We look for a crystal among 12 crystals of four elements with a band gap of 1.96 eV. A deviation of up to 0.10 eV is accepted. Each candidate is calculated separately with GPAW 26.7.0 at the PBE level. For each candidate, the formation energy is known from earlier calculations. The table lists these values.

| candidate | formation energy (eV/atom) |
|---|---|
| Zn3Pt3SnSb (Pmm2) | −0.228 |
| Sr2HfTiO6 (Amm2) | −3.196 |
| HfTi2VO8 (Pm) | −2.891 |
| Ti3Pt3SiGe2 (I-4m2) | −0.878 |
| RbKMn2F6 (Fm-3m) | −2.517 |
| Ba2Ti3PbO9 (P4/mmm) | −2.788 |
| Sc2BeP2Se (P-6m2) | −0.922 |
| Pt2Sn2SeS7 (Cm) | −0.394 |
| AuGe2SbTe5 (P3m1) | −0.045 |
| HfTa2Nb2C5 (Imm2) | −0.724 |
| HfTa3Si2Ge2 (Pm) | −0.319 |
| Ti4Ga2FeCo5 (Amm2) | −0.371 |

Earlier results for crystals of four elements show a trend. Those with a higher formation energy mostly have a smaller band gap. We use this to guide the choice.

Candidate 1 is AuGe2SbTe5. It gives 0.00 eV. Below target. The next choice is RbKMn2F6, with a lower formation energy of −2.517 eV/atom. Its result is 2.54 eV. This is too high. So we pick a crystal with a higher formation energy: Sc2BeP2Se, at −0.922 eV/atom. It gives 0.53 eV. After three runs, the search ends without a match. The results point to a formation energy between −2.517 eV/atom and −0.922 eV/atom for the wanted crystal. No candidate left to try has a formation energy in that window. The nearest value came from RbKMn2F6, with 2.54 eV.